**Crystals that contain sulfur selected by band gap**

This section identifies which of 13 crystals that contain sulfur has a band gap of 0.508 eV, within 0.100 eV. The band gap is calculated for one candidate at a time with LDA in ABINIT. The crystal structures were relaxed beforehand with PBEsol.

The candidates and their previously known mean atomic mass are as follows.

```
candidate,mean atomic mass (u)
PtS (P4_2/mmc),113.6
KHS (Pmc2_1),24.1
AgBiS2 (R-3m),95.2
BaS3 (P-42_1m),58.4
BaSrC4S4N4 (C2),32.7
MgZnSeS (P3m1),50.2
Ba2SO (P4/mmm),80.7
Ni3Pb2S2 (R-3m),93.5
B2CS (R3m),16.4
Cs2S3 (Cmc2_1),72.4
NaInS2 (R-3m),50.5
Cd4Se3S (P-4m2),89.8
BaS (rock salt),84.7
```

Earlier calculations on crystals that contain sulfur indicate that mean atomic mass and band gap mostly move in opposite directions: a higher mean atomic mass usually accompanies a smaller band gap. The candidates are chosen accordingly.

The search begins with BaS3, whose band gap comes out as 1.260 eV.

A result above the target calls for a crystal with a higher mean atomic mass. The next candidate, Ba2SO (80.7 u), gives 1.502 eV.

Against the expected trend, Ba2SO gives a result further from the target. The mean atomic mass is evidently not the only factor, and the search goes on. As the result exceeds the target, the next candidate has a higher mean atomic mass. This is PtS, at 113.6 u, which gives 0.484 eV.

After three runs, the search ends with PtS, whose value of 0.484 eV meets the target.